12 crystals of space group I-4m2 are candidates. Goal: band gap 3.3 eV within 0.2 eV. The band gap of each is computed in turn with LDA in ABINIT 10.8.3. The crystal structures were relaxed beforehand with PBEsol. The table lists the mean atomic mass of each candidate, known beforehand.

```
candidate   mean atomic mass (u)
Hf2SiGeO8                     49
ZrHfO4                        56
AlGa2SbAs2                    73
Ga2InSbAs2                    88
Ga2BSbAs2                     70
GaSb2AsP2                     75
ZrHfSi2O8                     38
Al2Ga2InP5                    46
GaIn2AsP2                     73
AlSb2P3                       61
Al2GaN3                       28
Al2GaAsP2                     43
```

For crystals of space group I-4m2, earlier results indicate that band gaps mostly fall as mean atomic masses rise. Candidates are chosen accordingly.

Candidate 1, Al2GaAsP2: band gap 1.4 eV. The value is too low. Al2GaN3, with a lower mean atomic mass of 28 u, comes next and gives 3.2 eV. With a target of 3.3 eV, this crystal meets the criterion, and no further crystals are needed.